Finding a target volume per atom for FeNi (P4/mmm) by varying the biaxial strain in the (001) plane

Using PBEsol in VASP 6.6.1, we calculate the volume per atom of FeNi (P4/mmm) at several settings of the biaxial strain in the (001) plane, looking for the one that gives 10.733 Å³ within 0.030 Å³. Runs are available at -4.5, -3, -1.5 and 0 % and at no other settings.

Our starting point is -3 %, which gives 10.406 Å³. Our current value is too low. Because stretching a crystal usually gives it more volume, the next run uses 0 %, and the result is 10.749 Å³. This result is close enough to the target, so the search stops after two runs.